## MgZnO2 (P3m1): setting the volume per atom by means of the biaxial strain in the (10-10) plane

Which biaxial strain in the (10-10) plane brings the volume per atom of MgZnO2 (P3m1) to 9.18 Å³, within 0.02 Å³, was established by successive PBEsol calculations with the unnamed code. Only the settings -3, -2, -1 and 0 % can be examined, as the runs are restricted to these values.

The search begins at 0 %, where the value is 9.53 Å³. Because stretching a crystal usually gives it more volume, a result that is too high points to the side of the range where −2 % lies, and the run at that setting gave 9.29 Å³. The straight line connecting the two latest results crosses the target at about −2.9 %, and the nearest available choice, −3 %, gives 9.17 Å³. That result falls within the tolerance, which brought the search to an end.